Calculations with r2SCAN in VASP 6.6.1, one candidate at a time, look for a formation energy of -1.73 eV/atom within 0.10 eV/atom among 13 crystals that contain titanium. From previous calculations, the candidates have the following mean nearest-neighbour distances:

```
candidate   structure  mean nearest-neighbour distance (Å)
HfTi2Nb2N5        R3m                                 2.17
HfTiTe2         P-62m                                 2.84
Ti3Co2Cu       P4/mmm                                 2.57
TiTa            P-3m1                                 2.88
Ba3Ti2SnO9       Amm2                                 2.11
Sr2LaTiO6       Fm-3m                                 2.19
SrTiTe3      P6_3/mmc                                 2.97
TiNbCN          P-6m2                                 2.08
Hf2TiCN2        P-3m1                                 2.23
HfTi2VO8        P-4m2                                 1.95
Sr2TiSnO6      P4/mmm                                 2.14
ThTiB4           Cmmm                                 2.07
SrMgHfTiO6      F-43m                                 2.12
```

The search is guided by earlier results for crystals that contain titanium: where the mean nearest-neighbour distance is larger, the formation energy is mostly higher as well.

Sr2TiSnO6 first. Its formation energy comes out as -2.98 eV/atom. Since the target is undershot, the next candidate is Ti3Co2Cu, whose mean nearest-neighbour distance is larger at 2.57 Å, and it returns -0.21 eV/atom. By a straight line through the last two results, the target lies near a mean nearest-neighbour distance of 2.33 Å. Hf2TiCN2, at 2.23 Å, comes nearest and gives -1.72 eV/atom. Match found after three runs: this crystal meets -1.73 eV/atom within tolerance.